At which pressure does CaCO3 (R-3c) reach a lattice parameter c of 16.377 Å, within 0.100 Å? Runs with r2SCAN+rVV10 in VASP answer this. We can compute at 0, 5, 10 and 20 GPa, and at no setting in between.

At 10 GPa the result is 15.541 Å. As pressure usually shortens the lattice parameters, a value that is too low calls for a step toward 5 GPa. That run gives 16.144 Å.

Moving further in the same direction, to 0 GPa: 16.789 Å. The target of 16.377 Å is bracketed by the neighbouring settings 0 GPa and 5 GPa, yet both results miss the tolerance. The nearer one is 5 GPa, giving 16.144 Å. A straight line between them reaches 16.377 Å at about 3.2 GPa. No available setting meets the target.

The table gives all runs described here, in chronological order.

| pressure (GPa) | c (Å) |
|---|---|
| 10 | 15.541 |
| 5 | 16.144 |
| 0 | 16.789 |